Among 13 crystals of four elements, we seek one whose bulk modulus equals 76.04 GPa within 6.00 GPa. The bulk modulus is computed with PBE in SIESTA, for a single candidate per run.

Previous calculations provide the formation energy of all candidates, and we summarise them in the table that follows.

| candidate | formation energy (eV/atom) |
|---|---|
| Sr2ZrPbO6 (Fm-3m) | -2.57 |
| HfSi2SnO8 (I-4m2) | -2.54 |
| Al2GaBAs4 (P-42m) | -0.23 |
| In2BSb2As (P3m1) | 0.18 |
| AlGaInSb3 (P3m1) | -0.13 |
| YScP2O8 (I-4m2) | -2.96 |
| SrTi2PbO6 (Fm-3m) | -2.84 |
| InCdS2Br (C2/m) | -0.81 |
| NaLiNb2O4 (P-3m1) | -2.37 |
| YCd4AsO4 (P4/mmm) | -1.29 |
| Li5GaTeN2 (P4/mmm) | -0.54 |
| NaScInHg (P4/nmm) | -0.30 |
| NaLiSiH6 (F-43m) | -0.14 |

For crystals of four elements, earlier results indicate that the bulk modulus is mostly lower when the formation energy is higher. The next candidate is chosen with this in mind. The first candidate is HfSi2SnO8. Its bulk modulus comes out as 194.82 GPa. That is too high, so a crystal with a higher formation energy is next: AlGaInSb3, with a formation energy of -0.13 eV/atom. It gives 43.38 GPa. Joining the two latest results by a straight line, we expect the target near a formation energy of -0.65 eV/atom. We take Li5GaTeN2, whose formation energy of -0.54 eV/atom is nearest, and obtain 34.37 GPa. Against expectation, the value for Li5GaTeN2 moved away from the target. We keep in mind that the formation energy is only a rough guide and carry on. We are below the target and go to a lower formation energy: the calculation for YCd4AsO4, with a formation energy of -1.29 eV/atom, yields 81.92 GPa. This value matches the target of 76.04 GPa, so the crystal is the one sought, and we stop here.